The target is a volume per atom of 12.701 Å³ for Ti8Mo4CN3 (P-3m1), with a tolerance of 0.040 Å³. The setting varied is pressure. Each run is an r2SCAN calculation in the unnamed code. Calculations can be run at 0, 4, 8, 12 and 16 GPa and at no other settings.

The first calculation is done at 0 GPa. It gives 13.155 Å³.

The value so far is too high. It is known that pressure lowers the volume per atom. The next setting is therefore 4 GPa. It gives 12.907 Å³.

A straight line through the last two runs reaches the target at about 7.3 GPa. The nearest available setting is 8 GPa. It gives 12.681 Å³.

The result meets the target within the tolerance. No further runs are needed.

Runs, in the order performed:

| pressure (GPa) | volume per atom (Å³) |
|---|---|
| 0 | 13.155 |
| 4 | 12.907 |
| 8 | 12.681 |